Among 9 crystals that contain aluminium, one with a minimum direct gap of 1.21 eV, within 0.10 eV, is sought. Calculations use PBE in Quantum ESPRESSO, one candidate per run. The candidates and their mean nearest-neighbour distances, from earlier calculations:

| candidate | structure | mean nearest-neighbour distance (Å) |
|---|---|---|
| YScAlN3 | P3m1 | 2.2286 |
| YSc2AlN4 | I4/mmm | 2.1539 |
| LuAl3O6 | R-3 | 1.9140 |
| ScAl2N3 | P3m1 | 1.9359 |
| AlBP2 | P3m1 | 2.0931 |
| ScAlAs2 | P-4m2 | 2.5400 |
| AlCuO2 | P6_3/mmc | 1.8938 |
| AlB5P6 | Cm | 2.0009 |
| MgAl2O4 | spinel | 1.9436 |

Earlier results for crystals that contain aluminium mostly pair a larger mean nearest-neighbour distance with a smaller minimum direct gap. The next candidate is chosen on that basis.

YSc2AlN4 is calculated first and gives 0.42 eV. The result is below target. Next is AlB5P6, with a smaller mean nearest-neighbour distance of 2.0009 Å, giving 1.44 eV. From a straight line through the last two points, the target lies at a mean nearest-neighbour distance of roughly 2.0354 Å. AlBP2, with 2.0931 Å, comes closest and gives 1.22 eV. That meets the target within the tolerance. This crystal is the one sought, and the search ends here.